We ask which of 13 crystals of space group Cm that contain germanium has a volume per atom of 13.875 Å³, within 0.700 Å³. We compute the volume per atom for one candidate at a time with r2SCAN in VASP 6.6.1.

The mean atomic mass is already known for every candidate, as listed below.

| candidate | mean atomic mass (u) |
|---|---|
| Si7GeSn2C2 | 44.2 |
| SiGe11 | 68.9 |
| Si4GeSn2C | 54.3 |
| Ag2HgGeTe3Se | 118.8 |
| Lu2SiGeO7 | 51.1 |
| ZrSi2Ge4SnO16 | 33.9 |
| Ti2SiGe3 | 57.0 |
| Ge4Sn4Te7Se | 108.6 |
| MgGe2SnAs4 | 73.5 |
| In2SiGeO7 | 40.2 |
| Mg2Ge2Te3Se3 | 81.4 |
| Ge3Sb2Te3SeS2 | 89.8 |
| SiGe4Sn5 | 91.2 |

Among crystals of space group Cm that contain germanium, those with a higher mean atomic mass mostly have a larger volume per atom, according to earlier results. The search uses this trend.

The first candidate is Si7GeSn2C2. Its volume per atom comes out as 18.420 Å³.

Since the value is above the target, we try ZrSi2Ge4SnO16, with a lower mean atomic mass of 33.9 u. This gives 9.708 Å³.

A linear estimate from the last two results suggests a mean atomic mass near 38.8 u. The closest remaining candidate is In2SiGeO7, with 40.2 u. Its result is 12.503 Å³.

A total of three runs did not yield the wanted crystal. The search rule, together with these results, points to a mean atomic mass between 40.2 u and 44.2 u. None of the untried candidates has a mean atomic mass within these bounds. The result closest to the target was that of In2SiGeO7, at 12.503 Å³.